For ScTeCl (single layer), the aim is to locate the biaxial strain in its plane at which the band gap equals 0.98 eV within 0.02 eV. The runs below were done with PBEsol in SIESTA 5.4.2. For this question the available runs cover 0, +1, +2 and +3 % only.

The first run, at 0 %, gives 0.85 eV. The opening run sat at the end of the available range and fell short of the target. Only one direction is left to try, so +2 % follows, with a result of 1.08 eV. A straight line through the last two runs reaches the target at about +1.1 %. The nearest available setting is +1 %, which gives 0.97 eV. This result lies within the tolerance, and the search ends.